Screening crystals that contain scandium by effective electron mass

This search goes through 8 crystals that contain scandium to find one whose effective electron mass is 1.880 mₑ, within 0.040 mₑ. Candidates are run one at a time with HSE06 in the unnamed plane-wave code. The table below lists the band gap of every candidate, as known from earlier calculations.

| candidate | band gap (eV) |
|---|---|
| ScAgO2 (R-3m) | 3.5 |
| Ca2ScBiO6 (R-3) | 4.1 |
| Sc2Ga2InN5 (C2/m) | 3.2 |
| GdY3Sc4O12 (Pm) | 6.3 |
| ScGaO3 (R-3c) | 5.7 |
| Gd3YSc4O12 (Pm) | 6.2 |
| CuScO2 (R-3m) | 3.6 |
| ScCuSe2 (I-42d) | 2.2 |

To choose the next candidate, the workflow relies on earlier results for crystals that contain scandium: in these, a larger band gap mostly comes with a larger effective electron mass. We start with CuScO2, which gives 0.673 mₑ. That is too low, so the next candidate has a larger band gap: GdY3Sc4O12, with 6.3 eV. It gives 1.905 mₑ. Its result is within the tolerance, so the search stops here with this crystal as the answer.